The in-plane stress of Na3SbO4 (P-43n) depends on the biaxial strain in the (111) plane. We look for the setting that gives 0.310 GPa, within 0.060 GPa. Each run uses PBEsol in VASP. Only a fixed set of settings is available: -2, -1, +1 and +2 %.

The search starts at -1 %, with a result of -0.350 GPa.

Physics points the way here: more stretching needs more tensile stress. With the value too low, we pick +1 %. The result is 0.318 GPa.

The result is within the tolerance, so no further run is needed.

An interpolation gives about +0.98 % for exactly 0.310 GPa.